# Screening crystals that contain zirconium for a target maximum zone-centre phonon frequency without LO shift

You want to know which of 10 crystals that contain zirconium comes to a maximum zone-centre phonon frequency without LO shift of 658.6 cm⁻¹, give or take 20.0 cm⁻¹. I work through them one at a time with PBEsol in VASP 6.6.1. The table below lists the mean nearest-neighbour distance of each candidate from earlier calculations.

| candidate | mean nearest-neighbour distance (Å) |
|---|---|
| ZrSnC2 (P-4m2) | 2.19 |
| ZrHf5 (P-6m2) | 2.91 |
| Zr2PC (P-3m1) | 2.42 |
| Zr3Si3N8 (P-6) | 1.83 |
| ZrHf2TiSe8 (I-42m) | 2.55 |
| ZrVCN (R3m) | 2.14 |
| ZrSO (I-4m2) | 2.24 |
| ZrTiO4 (Pnc2) | 1.91 |
| ZrCu (CsCl type) | 2.79 |
| ZrZnAg2 (Heusler) | 2.82 |

I let earlier results for crystals that contain zirconium guide the choice. In those, the maximum zone-centre phonon frequency without LO shift is mostly lower where the mean nearest-neighbour distance is larger.

My first calculation is for ZrHf2TiSe8 and gives 281.8 cm⁻¹. That is too low, so I take a crystal with a smaller mean nearest-neighbour distance next: ZrVCN, whose mean nearest-neighbour distance is 2.14 Å. It gives 661.6 cm⁻¹. That is within the tolerance, so this is the crystal the search was for.